To find which of 9 crystals of four elements has a Debye temperature of 321.90 K within 10.00 K, candidates are calculated one at a time with PET-OMat-S in UPET 0.3.1.

Already available for all candidates is the mean atomic mass, listed here:

```
candidate	structure	mean atomic mass (u)
MnFe2Pd7Pt2	Pmm2	108.48
Hf2TiV2N5	Immm	57.68
Li2La2Si2Sn	Cmc2_1	66.65
Cu2Au2SnSb	I4mm	126.92
NbSnPbC	P3m1	107.71
TaNb2VO8	Cmm2	45.47
Zr2VCN2	P-3m1	45.57
Ta2ReMoP4	P3m1	95.99
Hf2NbCN2	P3m1	81.65
```

In earlier results for crystals of four elements, mean atomic mass and Debye temperature have mostly moved in opposite directions, a higher mean atomic mass going with a lower Debye temperature. This helps decide which candidate to try. Starting with Cu2Au2SnSb, the Debye temperature comes out at 191.92 K. To bring the value up, a crystal with a lower mean atomic mass is chosen: MnFe2Pd7Pt2, at 108.48 u. It gives 315.13 K. This crystal is the one that was looked for, so the search ends after two runs.